**Search over biaxial strain in the (0001) plane for a target density of Sn4TeS7 (P3m1)**

The aim is a density of 4.773 g/cm³ for Sn4TeS7 (P3m1), within 0.010 g/cm³, and the biaxial strain in the (0001) plane needed for it is determined by calculation (MACE-MPA-0+D3(BJ), MACE 0.3.16). Only the settings -1.5, 0, +1.5 and +3 % are available for the runs.

A first run was made at 0 %, giving 4.855 g/cm³. The value obtained so far is too high. Since stretching a crystal usually lowers its density, the next run is made with +3 %, which gives 4.705 g/cm³.

A straight line through the last two runs reaches the target at about +1.6 %. The nearest available setting, +1.5 %, was run next and gave 4.771 g/cm³. The value is accepted, since it falls within the tolerance of the target. The search ends after three runs.